Question: which of the 11 crystals that contain tin reaches a mean nearest-neighbour distance of 2.782 Å, within 0.040 Å? It is answered by calculating one candidate at a time with PET-OMAD-S in UPET.

Already available for every candidate is its mean atomic mass:

| candidate | structure | mean atomic mass (u) |
|---|---|---|
| Si3Sn | R-3m | 50.7 |
| SnO2 | I4_1/amd | 50.2 |
| YAuSn | P6_3mc | 134.9 |
| Ge7Sn | P3m1 | 78.4 |
| SiGe3Sn2 | Cm | 80.6 |
| Ti3Sn3N8 | P-6 | 43.7 |
| Si3Sn2C | I-4m2 | 55.6 |
| AgSn | P-3m1 | 113.3 |
| SrMg2InSn | I4mm | 74.0 |
| SrSnO2 | P2_1/m | 59.6 |
| La4AlAgSn2 | C2/m | 116.0 |

To choose the next candidate, use the trend seen earlier for crystals that contain tin: those with a higher mean atomic mass mostly have a larger mean nearest-neighbour distance.

The search begins with SnO2, which gives 2.062 Å.

Below the target: a higher mean atomic mass is needed, and AgSn, at 113.3 u, gives 2.908 Å.

Above the target: a lower mean atomic mass is needed, and SiGe3Sn2, at 80.6 u, gives 2.490 Å.

Final answer: not found. The search aimed at 2.782 Å and was guided by a rule which, with the results in hand, puts the required mean atomic mass between 80.6 u and 113.3 u. Every untried candidate lies outside this range. Over the three runs, the closest result was 2.908 Å, for AgSn.